The goal is a density of 7.24 g/cm³, within 0.30 g/cm³, found among 12 crystals that contain tantalum. The density of each candidate is calculated in turn with HSE06 in the unnamed plane-wave code. The table below gives the mean atomic mass of each candidate, which is known beforehand.

\begin{tabular}{lrr}
\hline
candidate & structure & mean atomic mass (u) \\
\hline
TaAl2W5 & P-4m2 & 144.26 \\
TiTaSi & P4/nmm & 85.63 \\
ZrTa8Nb & P-1 & 163.17 \\
Hf3TaN4 & P4/mmm & 96.56 \\
Li2TaNbSe6 & R3 & 76.16 \\
Ta3VC4 & Pm-3m & 80.23 \\
ZrTa3C4 & Pmmm & 85.26 \\
Ba2ScTaO6 & Fm-3m & 59.66 \\
Hf3Ta5N8 & Amm2 & 97.02 \\
LuScTa2O8 & I-4m2 & 59.15 \\
Ta2NbCN2 & Pm & 82.47 \\
Ta2VC3 & P-3m1 & 74.81 \\
\hline
\end{tabular}

We can use a trend seen before in crystals that contain tantalum: a higher mean atomic mass mostly comes with a higher density. It points to the next candidate. First up is Ta2VC3, with a density of 12.09 g/cm³. The result is too high. We move to LuScTa2O8, whose mean atomic mass is lower at 59.15 u, and get 7.22 g/cm³. That matches 7.24 g/cm³ within the tolerance, so this is our crystal.